We're looking among 12 crystals with the spinel structure that contain oxygen for one with a band gap of 4.6 eV, to within 0.2 eV. We work through them one by one, using PBE in FLEUR MaX-R8.1. For the structures, we started from ones relaxed with PBEsol. What we do know up front is the mean atomic mass of every candidate:

```
candidate  mean atomic mass (u)
TiFe2O4                   31.94
MgIn2O4                   45.42
Mg2TiO4                   22.92
ZnGa2O4                   38.40
Li2WO4                    37.39
Sc2ZnO4                   31.33
CuRh2O4                   47.62
LiTi2O4                   23.81
In2CdO4                   58.01
MgAl2O4                   20.32
NaW2O4                    64.95
PdRh2O4                   53.75
```

For crystals with the spinel structure that contain oxygen, a higher mean atomic mass has mostly gone with a smaller band gap in earlier results, so that's a useful guide here.

We start with TiFe2O4, and its band gap comes out at 0.0 eV.

This is too low. A crystal with a lower mean atomic mass is next. This is Mg2TiO4, with a mean atomic mass of 22.92 u. It gives 4.5 eV.

So the search stops here: this crystal is the one, found after two runs.